We calculate the lattice parameter c of CdCN2 (R-3m) with MS-B86bl in VASP at several values of the share of Cd replaced by Zn until it equals 14.0621 Å within 0.0300 Å. The calculations can be run at 0, 33.3, 66.7 and 100 % and at no other setting.

The run at 66.7 % comes out at 14.2356 Å. Too high, so a probe at 0 % follows and gives 14.5838 Å. A straight line through the last two runs reaches the target near 100 %. The nearest available setting, 100 %, gives 14.0589 Å. This is within the tolerance of the target, so the search ends.